Which of the crystals of space group C2/m has the wanted minimum direct gap?

The task is to find, among 9 crystals of space group C2/m, a crystal whose minimum direct gap is 7.6 eV, to within 0.1 eV. Each candidate is calculated in turn with HSE06@PBE in GPAW 26.7.0. These calculations start from structures that had been relaxed with PBEsol, not with the method used for the values themselves.

The following table lists the candidates together with their mean atomic mass, which is already known.

```
candidate   mean atomic mass (u)
Ba2LaAg5O6                 74.92
Be3CdF8                    24.29
Hf2Ge3O10                  48.99
Sn2OF5                     43.55
Ag2CO3                     45.96
Pb2OF5                     65.67
Li2LuBiS4                  65.76
Ge2OF5                     32.03
LuGaO3                     58.54
```

The choice is guided by earlier results for crystals of space group C2/m. In these, a higher mean atomic mass mostly comes with a smaller minimum direct gap.

The first candidate is Hf2Ge3O10, with a minimum direct gap of 3.2 eV.

Below the target: a lower mean atomic mass is needed, and Be3CdF8, at 24.29 u, gives 7.7 eV.

Since the result lies within the tolerance of the target, this is the crystal we were searching for.